Target: a minimum direct gap of 3.4 eV, within 0.1 eV, among 13 crystals of three elements. Each candidate is calculated separately with BLYP in VASP 6.6.1. Structures: relaxed earlier with PBE, then used as they were. The candidates, with their mean atomic mass, which is known already:

| candidate | mean atomic mass (u) |
|---|---|
| OsSbP (Pmn2_1) | 114 |
| Al2GaAs3 (I-4m2) | 58 |
| GaInS2 (I222) | 62 |
| AgReO4 (I4_1/a) | 60 |
| Sc3AlO6 (R3) | 26 |
| SnPbTe2 (R-3m) | 145 |
| LaAlO3 (I4/mcm) | 43 |
| CaMnSe2 (I4_1/amd) | 63 |
| K5AuSb2 (R-3m) | 79 |
| GaAlN2 (P3m1) | 31 |
| Pb5SeS4 (R-3m) | 124 |
| Rb2PdCl4 (P4/mmm) | 60 |
| LaGaO3 (I4/mcm) | 51 |

For crystals of three elements, previous results show the minimum direct gap is mostly smaller where the mean atomic mass is higher. We use this to pick the next candidate. Starting with Rb2PdCl4, the calculated minimum direct gap is 1.6 eV. That's too low, so next is a crystal with a lower mean atomic mass: Sc3AlO6, at 26 u. It gives 4.4 eV. A linear estimate from the two most recent results suggests a mean atomic mass of approximately 38 u. The nearest remaining candidate is LaAlO3, with 43 u, which yields 3.9 eV. The result is above the target, so the next candidate should have a higher mean atomic mass. Al2GaAs3 has 58 u and comes out at 1.1 eV. The last two results, joined by a straight line, point to a mean atomic mass of about 46 u. Among the candidates left, LaGaO3 is nearest, with 51 u, and gives 3.4 eV. That matches the target of 3.4 eV, and the search is done after five runs.